Screening films with (010) faces for a target ionisation energy

Among 11 films with (010) faces, a crystal is sought whose ionisation energy lies within 0.06 eV of 5.37 eV. The ionisation energy is obtained candidate by candidate from PBE+D3(BJ) calculations in SIESTA. The geometries were not relaxed in the present calculations. They had been relaxed earlier with PBE. The candidates and their band gaps, as known from earlier calculations, are summarised below.

```
candidate        crystal structure    film  band gap (eV)
GaIn2Sb2As(010)                 Cm   9.0 Å            0.9
GaAlSb2(010)                Pmc2_1  22.7 Å            0.6
In5As2P3(010)                   Cm   8.6 Å            1.2
Ga2InN3(010)                    Cm   5.0 Å            0.7
Ca4LiGaAs4(010)                 Cm   6.4 Å            0.4
CuAgS(010)                    Cmcm  13.7 Å            0.5
GaInS3(010)                     Cm   7.7 Å            2.0
Al3BP4(010)                     Cm   9.3 Å            1.5
Ga5Sb2As3(010)                  Cm   4.2 Å            1.3
Ga2S3(010)                      Cc  13.1 Å            1.8
Sb4Te5Se(010)                   Cm   8.5 Å            0.9
```

Among films with (010) faces, earlier results indicate that a larger band gap mostly goes with a higher ionisation energy. The selection of candidates is guided accordingly.

1. The first candidate is GaInS3(010), whose ionisation energy comes out as 6.07 eV.
2. Because the result is too high, a candidate with a smaller band gap followed, namely Al3BP4(010) with 1.5 eV. The calculated value is 5.36 eV.

As this agrees with the target of 5.37 eV, the crystal in question is the one sought, found after two runs.